Tuning the density of TaNbC2 (P-3m1) by pressure

The study seeks the pressure at which TaNbC2 (P-3m1) has a density of 9.71 g/cm³, within 0.03 g/cm³. We run r2SCAN in VASP to find it. Runs are available at 0, 4, 8, 12 and 16 GPa and at no other setting.

Our first run uses 4 GPa and returns 9.57 g/cm³. It is known that pressure raises the density. As the present result is too low, the search continues with 12 GPa and finds 9.84 g/cm³. The last two runs define a straight line that hits the target at about 8.1 GPa. We calculate at the nearest available setting, 8 GPa, which gives 9.71 g/cm³. The value is close enough to the target, so the search concludes after three runs.